Among 11 crystals of space group I4/mmm that contain niobium, the goal is a maximum zone-centre phonon frequency without LO shift of 188 cm⁻¹, within 6 cm⁻¹. Candidates are calculated individually with PBE using VASP 6.6.1. Earlier calculations give the mean nearest-neighbour distance for every candidate, listed below.

| candidate | mean nearest-neighbour distance (Å) |
|---|---|
| NbW2 | 2.770 |
| Ta2NbC3 | 2.223 |
| NbW4 | 2.761 |
| TaNb2 | 2.859 |
| NbSi2 | 2.690 |
| NbGa3 | 2.705 |
| TaNbRu2 | 2.755 |
| Nb2WMo2 | 2.769 |
| NbAl2Ni | 2.675 |
| NbAl3 | 2.724 |
| NbMo2 | 2.758 |

In crystals of space group I4/mmm that contain niobium, the mean nearest-neighbour distance and maximum zone-centre phonon frequency without LO shift have tended to move in opposite directions in earlier results: a larger mean nearest-neighbour distance mostly means a lower maximum zone-centre phonon frequency without LO shift. That guides the search. Starting with NbMo2, the calculated maximum zone-centre phonon frequency without LO shift is 256 cm⁻¹. Since the result is too high, I moved to a crystal with a larger mean nearest-neighbour distance, namely TaNb2 (2.859 Å), which gives 191 cm⁻¹. So TaNb2 is the answer, with 191 cm⁻¹. In total this needed two runs.